# Dependence of the lattice parameter a of AlIn2Sb2P (C2/m) on pressure

The aim is to find the pressure at which AlIn2Sb2P (C2/m) has a lattice parameter a of 6.02 Å within 0.01 Å, using PBE calculations in VASP 6.6.1. Runs are available only at 0, 2, 4 and 6 GPa.

A first calculation at 0 GPa yields 6.15 Å. The result so far is too high. Since pressure usually shortens the lattice parameters, the next run uses 2 GPa, which gives 6.10 Å.

From the last two runs, a straight line places the target at roughly 5.2 GPa, so the nearest available setting, 6 GPa, is run next and gives 5.98 Å. A straight line through the last two runs reaches the target at about 4.7 GPa. The nearest available setting, 4 GPa, gives 6.04 Å. No setting meets the target. The neighbours 4 GPa and 6 GPa bracket 6.02 Å without either falling within the tolerance. 4 GPa comes closest, at 6.04 Å, and linear interpolation places the target near 4.7 GPa.